**Ti2O (CdI2 type): setting the Fermi velocity by pressure**

At which pressure does the Fermi velocity of Ti2O (CdI2 type) reach 3.70 ×10⁵ m/s, within 0.01 ×10⁵ m/s? Calculations with PBEsol in Quantum ESPRESSO 7.5 answer this. Runs are possible only at 0, 2, 4 and 6 GPa.

With 4 GPa as the starting point, the value is 3.75 ×10⁵ m/s.

With the value above target and no direction yet known, a run at 2 GPa follows and yields 3.70 ×10⁵ m/s.

The target of 3.70 ×10⁵ m/s is met within the tolerance, and the search is complete after two runs.